**Finding the thickness of a film with (100) faces that gives TiVGe2 (Imm2) a desired density of states near the Fermi level**

To find out which thickness of a film with (100) faces gives TiVGe2 (Imm2) a density of states near the Fermi level of 0.896 states/eV per atom, within 0.006 states/eV per atom, we carry out a series of PBE calculations in CP2K 2026.2. All structures were first relaxed with PBEsol and then used as they were. Calculations are available only at the following settings: 4.8, 6.4, 8 and 9.5 Å.

The first run, at 8 Å, gives 0.814 states/eV per atom.

Since the result is too low and one point says nothing about the trend, we add a run at 6.4 Å. It gives 0.869 states/eV per atom.

The last step went the right way but not far enough, so we go on to 4.8 Å, which gives 0.894 states/eV per atom.

This is within the tolerance, so the search ends here after three runs.